**Searching crystals that contain selenium for a wanted band gap**

The question was which of these 13 crystals that contain selenium has a band gap of 3.956 eV, give or take 0.060 eV. I ran the candidates one by one with PBE+D3 in GPAW 26.7.0. The structures were relaxed first, with PBE. These calculations used them as they were.

The table lists the mean atomic mass of each candidate. These values were known beforehand.

<table>
<tr><th>candidate</th><th>mean atomic mass (u)</th></tr>
<tr><td>LiAsSe2 (Cc)</td><td>59.95</td></tr>
<tr><td>InCuSe2 (Pmn2_1)</td><td>84.08</td></tr>
<tr><td>Zn2Cd4Te3Se3 (Cm)</td><td>100.01</td></tr>
<tr><td>In2Cu2TeSe2S (C2)</td><td>84.29</td></tr>
<tr><td>Sn4TeSeS6 (Cm)</td><td>72.81</td></tr>
<tr><td>KInSe2 (I-42d)</td><td>77.97</td></tr>
<tr><td>Al5AgSe8 (F-43m)</td><td>62.47</td></tr>
<tr><td>Zn4Te2SeS (Pm)</td><td>78.47</td></tr>
<tr><td>BeSe (zinc blende)</td><td>43.99</td></tr>
<tr><td>LiBiSe2 (P4mm)</td><td>93.47</td></tr>
<tr><td>HgPSe2 (R-3m)</td><td>97.38</td></tr>
<tr><td>ZnCdSe2 (P3m1)</td><td>83.93</td></tr>
<tr><td>BaSeS (Cc)</td><td>82.79</td></tr>
</table>

For crystals that contain selenium, earlier results show a clear trend. A higher mean atomic mass usually means a smaller band gap. So I picked candidates with that in mind.

1. First up was Zn2Cd4Te3Se3. The result was 0.467 eV.
2. That falls short. A crystal with a lower mean atomic mass should help, so I ran BeSe, whose mean atomic mass is 43.99 u. It gave 3.916 eV.

That matches 3.956 eV within the tolerance. This is the one. It took two runs.